# Screening crystals that contain silicon by mean nearest-neighbour distance

We now seek, among 10 crystals that contain silicon, a crystal with a mean nearest-neighbour distance of 1.934 Å, allowing 0.030 Å. The mean nearest-neighbour distance is obtained with PET-MAD-S 1.6 in UPET 0.3.1 for one candidate after another. What we know in advance is the mean atomic mass of each candidate, shown in the table below.

```
candidate          mean atomic mass (u)
TiRu2Si (Heusler)                    70
HfTiSi2 (P2_1/m)                     71
Si3GeSn2N8 (R3m)                     36
YHfCu2Si4 (P4mm)                     63
SiO2 (Pbca)                          20
NbVSiGe (Pmmm)                       61
SiGe4 (Imm2)                         64
MoSiGe (Fdd2)                        66
TaNbSi2 (P-6m2)                      83
Si2C (Imma)                          23
```

Among crystals that contain silicon, a higher mean atomic mass has mostly gone together with a larger mean nearest-neighbour distance in earlier results, and the search makes use of this.

1. Starting with TaNbSi2, we find a mean nearest-neighbour distance of 2.498 Å.
2. This is too high, so the next candidate should have a lower mean atomic mass: NbVSiGe, with a mean atomic mass of 61 u. It gives 2.571 Å.
3. Contrary to the rule of thumb, NbVSiGe lies further from the target. Evidently the mean atomic mass is not the whole story, and we continue. To bring the value down, we move to a lower mean atomic mass and take Si2C, at 23 u. The calculation gives 1.817 Å.
4. The two latest results, taken on a straight line, point to a mean atomic mass of roughly 29 u. We choose Si3GeSn2N8, whose mean atomic mass of 36 u is the nearest remaining, and obtain 1.917 Å.

The result meets the target of 1.934 Å within the tolerance, and this crystal is the one sought.